We're searching for the pressure that gives Ta (bcc) a mean nearest-neighbour distance of 2.855 Å, plus or minus 0.001 Å, by running r2SCAN in the unnamed plane-wave code at several settings. Runs exist for 0, 1.5, 3 and 4.5 GPa. Those are the only settings we can pick from.

Starting at 0 GPa, the result is 2.862 Å.

The value so far is too high. We know that pressure usually brings the atoms closer together, so the next setting should lie on the side that corrects this. That points to 3 GPa, which gives 2.848 Å.

A straight line through the last two results hits the target at roughly 1.5 GPa. The nearest setting to that is 1.5 GPa, which gives 2.855 Å.

This is close enough to the target of 2.855 Å, and we can stop.

Here are all the runs described above, in the order they were made.

| pressure (GPa) | mean nearest-neighbour distance (Å) |
|---|---|
| 0 | 2.862 |
| 3 | 2.848 |
| 1.5 | 2.855 |